There are 10 crystals that contain silicon to choose from, and the aim is a density of 8.5 g/cm³, within 0.2 g/cm³. Each candidate's density is computed separately at the PBEsol level in GPAW. For each candidate, the mean atomic mass is available beforehand, as shown below.

```
candidate          mean atomic mass (u)
CoCuSi2 (Pmc2_1)                   44.7
LaTiSi2 (Pmn2_1)                   60.7
Sr2Cu2SiGe (Pmm2)                  67.2
Si3Ge2SnN8 (Pm)                    32.9
Si5Ge5C2 (Pm)                      44.0
HfSiC2 (R3m)                       57.6
Hf2Si2TeS (P4mm)                   95.5
SiGe3O8 (Immm)                     31.2
Hf2SiGe (C2/m)                    114.4
Si3Ge2SnC2 (Pm)                    46.5
```

Earlier results for crystals that contain silicon show that those with a higher mean atomic mass mostly have a higher density, and this guides the choice of candidate. The first candidate is Hf2SiGe, whose density comes out at 10.7 g/cm³. Being too high, the result points towards a lower mean atomic mass. The choice falls on Hf2Si2TeS (95.5 u), which gives 8.5 g/cm³. The target of 8.5 g/cm³ is matched to within the tolerance, and the search among the crystals stops here.